Which of 10 crystals of space group Pm-3m has a mean nearest-neighbour distance of 2.353 Å, within 0.030 Å? The mean nearest-neighbour distance was calculated for one candidate at a time with PBE+D3 in CP2K 2026.2.

For every candidate, the mean atomic mass is known beforehand and given below.

| candidate | mean atomic mass (u) |
|---|---|
| Te3Se5 | 97.21 |
| BaCa3O | 54.71 |
| RbNa3F4 | 28.80 |
| Mg3ZnS4 | 33.32 |
| Mg3CdO4 | 31.17 |
| Li3ClO | 14.45 |
| Al3InN4 | 31.47 |
| Si | 28.09 |
| Li3BrO | 23.34 |
| Ca3MgO4 | 26.07 |

For crystals of space group Pm-3m, earlier results indicate that the mean nearest-neighbour distance is mostly larger where the mean atomic mass is higher. The choice of candidates follows this tendency.

The value obtained for BaCa3O, the starting candidate, is 2.874 Å. The next candidate is Li3ClO, selected for its lower mean atomic mass of 14.45 u, since the previous value was too high. Its result is 2.076 Å. Linear estimate from the last two points: target at a mean atomic mass of about 28.42 u. Closest remaining candidate: Si, at 28.09 u. Result: 2.515 Å. The last two results define a straight line. It reaches the target at a mean atomic mass of about 23.06 u. Among those left, Li3BrO is closest, at 23.34 u, and gives 2.127 Å. As the result falls short of the target, the search moves to a higher mean atomic mass. The next candidate, Ca3MgO4 (26.07 u), yields 2.357 Å. Since the value is within the tolerance, this crystal is identified as the one sought, and no further candidates need to be examined.